Goal: one of 8 crystals that contain antimony with a Debye temperature of 229.4 K, within 4.0 K. Candidates are calculated singly with r2SCAN+D3(BJ) in VASP 6.6.1.

I list below the known volume per atom of the candidates, as obtained in earlier calculations.

```
candidate    structure  volume per atom (Å³)
Ga3SbAsP          Imm2                 23.43
Al4Sb3P          P-43m                 26.64
AlGaIn2Sb4        Pmm2                 31.59
Al4Ga2Sb3P3         Pm                 24.26
In3Sb2P           Imm2                 31.25
AlGaIn2Sb4        P3m1                 31.68
Sb2TeSe2          C2/m                 29.07
In3SbAsP          Imm2                 29.21
```

In earlier results for crystals that contain antimony, the Debye temperature mostly went down when the volume per atom went up. This guides the search. My first run is for Al4Sb3P, and the result is 337.4 K. Too high, so I move to a larger volume per atom and pick AlGaIn2Sb4 (P3m1) (31.68 Å³). The result is 232.4 K. So the answer is AlGaIn2Sb4 (P3m1), with 232.4 K, reached after two runs.